The question is at which biaxial strain in the (0001) plane the minimum direct gap of BN (wurtzite) reaches 9.98 eV, within 0.02 eV. We answer it with HSE06@PBE calculations in GPAW 26.7.0. The structures weren't relaxed again. They had been relaxed with PBEsol before. Runs exist for -0.75, 0, +0.75 and +1.5 %. Those are the only settings we can pick from.

So first we try -0.75 %. That gives 10.07 eV.

So the opening run was at the edge of the range, and it gave too high a value. There is no room to go further out, which means every remaining candidate is on one side. We take 0 % next and get 9.99 eV.

With 9.99 eV at 0 %, the target is met, after two runs altogether.